We look for a net spin moment per atom of 0.72 μB, within 0.05 μB, among 10 films with (110) faces that contain platinum. Each candidate is calculated separately. The method is LDA, the program FLEUR. The atomic positions and cells had been relaxed with PBEsol before these runs.

For each candidate, earlier calculations provide the density of states near the Fermi level. The following table collects them.

| candidate | crystal structure | film | DOS within 0.2 eV of the Fermi level (states/eV per atom) |
|---|---|---|---|
| CoPt(110) | – | 8 Å, Co at the surface | 1.54 |
| FeCoPt2(110) | – | 8 Å, Co at the surface | 1.24 |
| Fe2PdPt(110) | Pmmm | 8.7 Å | 0.97 |
| Ni4AuPt(110) | – | 8 Å, Au at the surface | 1.69 |
| CoNiPt2(110) | – | 8 Å, Ni at the surface | 1.44 |
| Ni2Pt(110) | – | 8 Å, Pt at the surface | 1.79 |
| CoPt2Mo(110) | – | 8 Å, Mo at the surface | 1.07 |
| MnCoPt2(110) | – | 8 Å, Mn at the surface | 1.32 |
| Ni2AuPt(110) | – | 8 Å, Au at the surface | 1.58 |
| FePt(110) | P4/mmm | 9.5 Å | 0.92 |

For films with (110) faces that contain platinum, earlier results link density of states near the Fermi level and net spin moment per atom. Where the density of states near the Fermi level is higher, the net spin moment per atom is mostly smaller. This helps us pick candidates.

We begin with FePt(110) and obtain 1.62 μB. The result is too high. A crystal with a higher density of states near the Fermi level should help. We choose CoNiPt2(110), at 1.44 states/eV per atom, and get 0.75 μB. With this crystal the search is complete.